Using tblite 0.8.0 with GFN1-xTB, we search for the biaxial strain in its plane that brings the minimum direct gap of W2MoSe2S4 (single layer) to 1.687 eV within 0.020 eV. No setting other than 0, +1, +2 and +4 % can be sampled.

The search begins at 0 %, with a result of 1.834 eV.
The opening run at the edge of the range produced a value that is too high. With one side excluded, the search continues at +1 %, which yields 1.697 eV.
The result is close enough to the target of 1.687 eV, so no further runs are needed.